The aim is to set the biaxial strain in the (0001) plane so that Si3Ge3N8 (P-6) reaches a mean nearest-neighbour distance of 1.770 Å, to within 0.001 Å. Calculations with PBE in CP2K 2026.2 are used for this. We can only run the calculations at -3, -2, -1 and 0 %.

We start at −2 %. The result is 1.761 Å. The current value is too low. It is known that stretching a crystal usually moves its atoms apart. This points towards −1 %, which gives 1.770 Å. Done. At −1 % we get 1.770 Å, which meets the target of 1.770 Å.